**Tuning the minimum direct gap of SiO2 (Pa-3) by pressure**

The question is which pressure gives SiO2 (Pa-3) a minimum direct gap of 4.635 eV, allowing a deviation of 0.010 eV. I answer it with VASP, at the PBEsol level. Only the settings 0, 1.5, 3 and 6 GPa are open to calculation.

The first run, at 0 GPa, gives 4.355 eV.

The first run used a setting at one end of the available range, and its result was too low. Only the settings on one side of it are left, so I run 1.5 GPa next. It gives 4.426 eV.

On a straight line through the last two runs the target lies at about 5.9 GPa, so I go to 6 GPa, the nearest setting on offer. It gives 4.635 eV.

This result lies close enough to 4.635 eV, and the search ends after three runs.